### Crystals that contain silicon: identification of a crystal with a specified volume per atom

Which of 9 crystals that contain silicon has a volume per atom of 13.95 Å³, within 0.30 Å³? The volume per atom is calculated with RPBE in VASP, one candidate at a time. Already available for all candidates is the mean atomic mass:

| candidate | structure | mean atomic mass (u) |
|---|---|---|
| GaAuSi | half-Heusler | 98.3 |
| Ni2PdSi4Ge | Pm | 51.1 |
| TiWSi4 | F222 | 57.3 |
| SiGeSn2 | P3m1 | 84.5 |
| SiC | WC type | 20.0 |
| HfSi2N4 | I-42d | 41.5 |
| PtIrSi2 | P4/mmm | 110.9 |
| PtWSi | half-Heusler | 135.7 |
| Ir2RuSi6 | I4/mmm | 72.7 |

For crystals that contain silicon, a higher mean atomic mass has mostly been found together with a larger volume per atom in earlier results. The next candidate was selected on this basis.

Starting with HfSi2N4, a volume per atom of 10.79 Å³ is obtained.

Too low. Next is TiWSi4, whose mean atomic mass is higher (57.3 u). Result: 14.04 Å³.

This result meets the target of 13.95 Å³, so the crystal sought has been found, after two runs.